Which pressure brings the volume per atom of K2TaNbO6 (P4/mmm) to 12.71 Å³, within 0.04 Å³? Calculations with PBE, done in VASP, settle this. The available settings are 0, 5, 10 and 15 GPa. No other setting can be run.

At 0 GPa, the first run gives 13.06 Å³. The value so far is too high. Since pressure lowers the volume per atom, the next setting is 10 GPa. It gives 12.44 Å³.

From the last two runs, a straight line puts the target at about 5.6 GPa. At 5 GPa, the closest setting, the run gives 12.73 Å³. This lies within the tolerance. The search is complete after three runs.